Search among crystals that contain phosphorus for a given volume per atom

Which of 10 crystals that contain phosphorus has a volume per atom of 15.884 Å³, within 0.500 Å³? Candidates are calculated one at a time with PBE+D3(BJ) in GPAW.

Candidates and their known mean atomic mass:

| candidate | structure | mean atomic mass (u) |
|---|---|---|
| Ga3BiP2 | I-4m2 | 80.02 |
| Al2BAs2P | Imm2 | 40.93 |
| ScB7P8 | P-6m2 | 23.03 |
| B2SbP | P-4m2 | 43.59 |
| In6SbAs2P3 | P31m | 87.79 |
| AlP | zinc blende | 28.98 |
| Zn2PI | P3m1 | 72.16 |
| Al2PN | Amm2 | 24.74 |
| LiBeP | P4/nmm | 15.64 |
| Hg2PI | R3m | 139.76 |

Within crystals that contain phosphorus, candidates with a higher mean atomic mass have mostly shown a larger volume per atom in earlier results, which directs the selection.

1. LiBeP comes first and gives 12.307 Å³.
2. This is too low, so the next candidate has a higher mean atomic mass: Al2BAs2P, with 40.93 u. It gives 18.570 Å³.
3. The last two results give a linear estimate of about 30.08 u for the mean atomic mass, so AlP, at 28.98 u, is next. It gives 20.311 Å³.
4. Against the rule of thumb, AlP moved the result away from the target. Mean atomic mass alone does not decide, and the search goes on. Next, with a lower mean atomic mass: ScB7P8 (23.03 u), giving 15.814 Å³.

With this crystal the target 15.884 Å³ is met, and the search ends after four runs.